Among 12 point defects in crystals that contain zinc, we look for one with a maximum gap near the Fermi level of 0.574 eV within 0.070 eV. PBE calculations in VASP 6.6.1 handle one candidate after the other. The following table lists the change in volume per atom for each candidate, taken from earlier calculations.

```
candidate,crystal structure,defect,change in volume (%)
InGaZnO4,R3m,3.57% F,1.26
Zn2CdS3,R3,"Cl-doped, cell of 24 atoms",3.40
Zn2CdO3,P3m1,"Al-doped, cell of 24 atoms",-3.61
Zn3HgS4,P3m1,"6.25% Br, +0.75% biaxial strain in the (0001) plane",2.62
MgZn3O4,P-43m,8.33% Cu,-0.29
MgZnO2,Pm,"Ga-doped, cell of 24 atoms",2.03
Zn2SeS,P-4m2,"Cl-doped, +3% biaxial strain in the (001) plane, cell of 32 atoms",1.40
MgZnGe2O6,R3,"In-doped, cell of 40 atoms",3.57
MgZn4O5,R3m,8.33% Ga,0.70
Mg2ZnCdO4,P4mm,"Au-doped, cell of 32 atoms",3.47
MgZnCdO3,P-3m1,12.5% Ga,-0.49
ZnS,wurtzite,"Cl-doped, cell of 36 atoms",2.42
```

For point defects in crystals that contain zinc, earlier results link a larger change in volume per atom to a larger maximum gap near the Fermi level in most cases, and the choice of the next candidate follows this trend.

The first candidate is Cl-doped ZnS, with a maximum gap near the Fermi level of 1.955 eV.

The result exceeds the target. We pick MgZnCdO3 with 12.5% Ga, with a smaller change in volume per atom of -0.49 %, and obtain 0.474 eV.

A linear estimate through the last two results gives a change in volume per atom of about -0.29 % for the target. MgZn3O4 with 8.33% Cu, at -0.29 %, comes closest among those left and yields 0.427 eV.

Contrary to the rule of thumb, MgZn3O4 with 8.33% Cu moves the result away from the target, so the change in volume per atom does not tell the whole story. Since the value is too low, we move to a larger change in volume per atom and calculate MgZn4O5 with 8.33% Ga (0.70 %), which yields 0.609 eV.

That matches the target of 0.574 eV within the tolerance, and the search ends after four runs.